Which of 11 crystals of four elements has a basal-plane lattice thermal conductivity at 300 K of 6.4 W/(m K), within 0.8 W/(m K)? The basal-plane lattice thermal conductivity at 300 K is calculated with PET-OMAD-S in UPET for one candidate at a time. The following table gives the known mean atomic mass of every candidate.

| candidate | mean atomic mass (u) |
|---|---|
| Mg2ZnCd2Te5 (R3m) | 98 |
| SrSnB2O6 (R-3) | 32 |
| LiSiBO4 (I-4) | 16 |
| AlGaBiAs (P3m1) | 95 |
| Al2InSbP2 (I-4m2) | 59 |
| In2CuAsTe2 (I-4m2) | 104 |
| YScAl2N4 (R-3m) | 30 |
| MgAg2SnS4 (I-42m) | 61 |
| AlAgHg2Se4 (I-42m) | 106 |
| ZnAg2GeTe4 (I-4) | 108 |
| CdAg2SnSe4 (I-42m) | 95 |

For crystals of four elements, previous results indicate that the basal-plane lattice thermal conductivity at 300 K is mostly lower where the mean atomic mass is higher. The search uses this to select candidates. For AlAgHg2Se4, the first candidate, the calculated basal-plane lattice thermal conductivity at 300 K is 0.6 W/(m K). Too low a result calls for a lower mean atomic mass. The choice falls on AlGaBiAs, whose mean atomic mass is 95 u, and it gives 3.8 W/(m K). The value falls short of the target, so the search moves to a lower mean atomic mass, taking MgAg2SnS4 (61 u). Its result is 1.6 W/(m K). The result for MgAg2SnS4 moved away from the target, against the rule of thumb, so the mean atomic mass is not all that counts. The search goes on. Since the value is too low, SrSnB2O6 is chosen next for its lower mean atomic mass of 32 u. It yields 6.9 W/(m K). This crystal meets the target, and the search ends after four runs.